A screen of films with (11-20) faces that contain sulfur for a chosen ionisation energy

We want to find which of 11 films with (11-20) faces that contain sulfur has an ionisation energy of 5.56 eV, within 0.05 eV. We calculate the ionisation energy for one candidate at a time with LDA in CP2K. We first relax all structures with r2SCAN and then carry out the calculations on them. Each candidate's band gap is known from earlier calculations. The values are as follows.

| candidate | crystal structure | film | band gap (eV) |
|---|---|---|---|
| Mg3Se2S(11-20) | P3m1 | 6.2 Å | 2.5 |
| Ga4CdAs4S(11-20) | R3m | 6.0 Å | 0.6 |
| MgCdS2(11-20) | P3m1 | 8.2 Å | 2.3 |
| MgS2(11-20) | R-3m | 5.9 Å | 0.8 |
| Sn2Pb3Se4S(11-20) | R3m | 8.5 Å | 0.9 |
| Pb5Se2S3(11-20) | R-3m | 8.5 Å | 1.1 |
| CdPbSeS(11-20) | R3m | 8.1 Å | 1.4 |
| Cd3SeS2(11-20) | P-3m1 | 3.9 Å | 0.9 |
| Cd2SeS(11-20) | P3m1 | 6.3 Å | 1.8 |
| ScTlS2(11-20) | P6_3/mmc | 3.7 Å | 2.4 |
| Cd5Te4S(11-20) | R3m | 6.8 Å | 1.5 |

Among films with (11-20) faces that contain sulfur, a larger band gap mostly goes with a higher ionisation energy, according to earlier results. This guides which candidate I pick next. We begin the search with Mg3Se2S(11-20). Its ionisation energy comes out as 6.02 eV. With the result above the target, we turn to a smaller band gap. The candidate MgCdS2(11-20) has a band gap of 2.3 eV and gives 6.45 eV. Against the rule of thumb, MgCdS2(11-20) takes us further from the target. The band gap alone does not decide the outcome, and we go on. Since the last value is too high, the next candidate is Pb5Se2S3(11-20), with a smaller band gap of 1.1 eV. We obtain 4.81 eV. From a linear estimate based on the last two results, we expect the target near a band gap of 1.6 eV. The nearest remaining candidate is Cd5Te4S(11-20), at 1.5 eV, which yields 5.54 eV. The search stops here, after four runs, because this crystal meets the target closely enough.